Our goal is a volume per atom of 18.91 Å³ for W2TeS3 (P3m1), within 0.02 Å³, and the setting we can change is the strain along [1-100] under uniaxial stress. We find it by running PBE+D3(BJ) calculations in VASP 6.6.1. The settings available to us are limited to -3.6, -2.4, -1.2 and 0 %, so the search has to stay within these values.

The search starts at -2.4 %, where the result is 18.60 Å³. At this point the result is too low. Here a basic fact helps us: stretching a crystal usually gives it more volume. Following it, we choose 0 % for the next run and obtain 18.91 Å³. That result lies within the tolerance, and we can stop here. The search took two runs.